Which of 8 crystals of space group Pna2_1 has a band gap of 2.8 eV, within 0.1 eV? The band gap is calculated for one candidate at a time with HSE06 in VASP 6.6.1. Prior to these calculations, the structures were relaxed with r2SCAN.

Each candidate's mean atomic mass is available beforehand and is shown below.

| candidate | mean atomic mass (u) |
|---|---|
| ZnSnN2 | 53.0 |
| ZnP2 | 42.4 |
| ZnGeN2 | 41.5 |
| ScAlN2 | 25.0 |
| InAlN2 | 42.5 |
| GaInN2 | 53.1 |
| MgGeP2 | 39.7 |
| ScInO3 | 41.6 |

In crystals of space group Pna2_1, as earlier results show, those with a higher mean atomic mass mostly have a smaller band gap. The search is directed accordingly. Starting with ZnGeN2, we obtain a band gap of 3.3 eV. Because this is too high, the search moves to InAlN2, a crystal with a higher mean atomic mass of 42.5 u. Its result is 2.8 eV. The search thus ends with this crystal, which meets the target within the tolerance.